### Target band gap of BaNaTiBiO6 (F-43m) and the corresponding pressure

The question is at which pressure the band gap of BaNaTiBiO6 (F-43m) comes to 1.9 eV, within 0.1 eV. It was answered by calculations with r2SCAN+D3(BJ)-ATM using the unnamed plane-wave code. Only the values 0, 3, 6 and 12 GPa can be sampled in the calculations.

Initially, a value of 1.3 eV was obtained at 0 GPa. Since the first run, at the outermost setting, gave too low a value, only one direction was left open. Accordingly, 3 GPa was examined next, and 1.4 eV was obtained.

Since the last step approached the target without reaching it, the setting was moved further, to 6 GPa, yielding 1.6 eV. A straight line through the last two runs reaches the target at about 10.5 GPa. The nearest available setting, 12 GPa, gave 1.9 eV. This lies within the tolerance, and the search was ended after four runs.